Selecting from crystals of space group R-3m by mean nearest-neighbour distance

The task: find which of 10 crystals of space group R-3m reaches a mean nearest-neighbour distance of 2.732 Å, within 0.040 Å, calculating one candidate at a time with PBE+D3 in CP2K 2026.2.

The candidates and their known mean atomic mass are as follows:

| candidate | mean atomic mass (u) |
|---|---|
| Lu2BiSb | 170.2 |
| Lu2BiAs | 158.5 |
| Cd | 112.4 |
| Li7Au2N3 | 40.4 |
| In2Se3 | 93.3 |
| LiAlO2 | 16.5 |
| Lu2BiP | 147.5 |
| Ag2PSe | 81.4 |
| Ca2O | 32.1 |
| SiSn | 73.4 |

In earlier results for crystals of space group R-3m, mean atomic mass and mean nearest-neighbour distance mostly rise together, a higher mean atomic mass coming with a larger mean nearest-neighbour distance. The next candidate is chosen accordingly.

1. The first candidate is Cd, with a mean nearest-neighbour distance of 2.995 Å.
2. This is more than the target, which points toward a lower mean atomic mass. SiSn, with 73.4 u, gives 2.491 Å.
3. Through the last two results, a straight line meets the target near a mean atomic mass of 92.0 u. In2Se3, with 93.3 u, is closest of those left and gives 2.737 Å.

This crystal is the one looked for, found after three runs.